We look for the biaxial strain in the (110) plane that gives ScAlN2 (P4/mmm) a maximum zone-centre phonon frequency without LO shift of 667 cm⁻¹, within 4 cm⁻¹. Each run is a PBEsol calculation in VASP. The available settings are -1.6, -0.8, 0, +0.8 and +1.6 %. No other values can be used.

We start at 0 %. The result is 630 cm⁻¹.

This is too low. One run does not show which way to go. So we make a second run at +1.6 %. It gives 597 cm⁻¹.

A straight line through the last two runs reaches the target at about -1.79 %. The nearest available setting is -1.6 %. It gives 669 cm⁻¹.

This is close enough to 667 cm⁻¹. We stop after three runs.